The distance to the site's neighbours of TiSi (Pnma) as a function of the share of Si replaced by Ge

At what share of Si replaced by Ge does the distance to the site's neighbours of TiSi (Pnma) come to 2.5786 Å, within a tolerance of 0.0020 Å? This is settled by calculations at the PBE level in CP2K. Calculations are, however, available only at 0, 6.25, 12.5 and 25 %, so the answer must be drawn from these settings alone.

We begin at 6.25 %, which gives 2.6178 Å. To learn how the value responds, a second calculation is carried out at 0 %, the first having come out too high. It yields 2.5785 Å. The search ends at 0 %, which gives 2.5785 Å and thus meets the target of 2.5786 Å. It required two runs.